The study searches 9 crystals of space group Pm-3m for one with a shear modulus of 49.97 GPa, within 6.00 GPa. We compute the shear modulus for one candidate after another, using PET-OMat-S in UPET. Earlier calculations give the volume per atom of each candidate, as the table lists.

| candidate | volume per atom (Å³) |
|---|---|
| MgZn3Se4 | 19.801 |
| HgRu3C | 13.803 |
| Fe8Co3Ni | 13.621 |
| Ti4C3N | 10.029 |
| CoNi3Si8 | 13.097 |
| La3LuS4 | 24.075 |
| Se | 22.785 |
| Hf3TiN4 | 11.230 |
| Hf4C3N | 12.305 |

The search draws on earlier results for crystals of space group Pm-3m, in which the shear modulus is mostly lower where the volume per atom is larger.

1. Our first calculation, on Fe8Co3Ni, returns 18.31 GPa.
2. The result falls short of the target. We therefore pick Hf3TiN4, whose volume per atom is smaller at 11.230 Å³, and obtain 144.36 GPa.
3. A linear estimate from the last two results suggests a volume per atom of about 13.020 Å³. Among those left, CoNi3Si8 is closest with 13.097 Å³. Its result is 45.99 GPa.

This crystal is the one the search looks for, so it ends here.